# ZrHfNbN3 (I4mm): density controlled by biaxial strain in the (001) plane

Question: at which biaxial strain in the (001) plane does the density of ZrHfNbN3 (I4mm) reach 9.37 g/cm³, within 0.02 g/cm³? Calculations with PET-MAD-S 1.6 in UPET answer it. Only the settings 0, +1, +2 and +3 % are available for runs.

A first run at +3 % yields 9.21 g/cm³. +2 % is chosen next, because the value is too low and stretching a crystal usually lowers its density. It gives 9.36 g/cm³. This matches the target of 9.37 g/cm³ within the tolerance, so the search ends after two runs.